# Matching a target bulk modulus within a set of crystals of space group Pmm2 that contain phosphorus

Using PET-OMat-S in UPET, we work through 12 crystals of space group Pmm2 that contain phosphorus, one at a time, in search of a bulk modulus of 39 GPa within 5 GPa.

For each candidate, the formation energy is already known from earlier calculations:

| candidate | formation energy (eV/atom) |
|---|---|
| Al5InAs4P2 | −0.46 |
| Al4SbPN2 | −0.56 |
| Ga2In2SbAs2P | −0.21 |
| ZnPbSbP | 0.06 |
| Al2In4As3P3 | −0.32 |
| Ga4SbAs2P | −0.28 |
| TaVMo2P4 | −0.76 |
| AlGaSbP | −0.27 |
| Na4Cr4As3P | −0.27 |
| AlGa5As3P3 | −0.39 |
| Nb3VP4 | −0.91 |
| In4Sb2AsP | −0.14 |

For crystals of space group Pmm2 that contain phosphorus, earlier results link a higher formation energy to a mostly lower bulk modulus, and the search relies on this link.

Our first calculation, for Ga2In2SbAs2P, gives a bulk modulus of 51 GPa. The result is too high. A higher formation energy points to In4Sb2AsP, with −0.14 eV/atom, and the calculation gives 43 GPa. This crystal is the one the search looks for, so it ends here.